The task is to find, among 10 crystals that contain germanium, a crystal with a Young's modulus of 108.78 GPa, to within 5.00 GPa. Each candidate is calculated separately with SevenNet-0 in SevenNet.

The table below lists the formation energy of each candidate from earlier calculations.

| candidate | structure | formation energy (eV/atom) |
|---|---|---|
| HfGeO4 | C2/m | −2.571 |
| NbW3Si7Ge | Imm2 | −0.379 |
| HfSi2GeO8 | Immm | −2.501 |
| SiGe6Pb | Amm2 | 0.103 |
| ZrHfGe2O8 | Pm | −2.474 |
| Ge6TeSe5 | Cm | −0.218 |
| Hf3Ge3N8 | R3 | −0.727 |
| ThPd2Ge2 | I4/mmm | −0.822 |
| CoNiPd2Si2Ge2 | Pm | −0.406 |
| CoGe | CsCl type | −0.055 |

Within crystals that contain germanium, earlier results show that the Young's modulus is mostly lower when the formation energy is higher. Candidates are chosen with this in mind.

The search begins with CoGe, which gives 55.04 GPa.

The result falls short of the target. We pick a crystal with a lower formation energy, Hf3Ge3N8 at −0.727 eV/atom, and obtain 110.72 GPa.

The search ends with this crystal, which meets the target after two runs.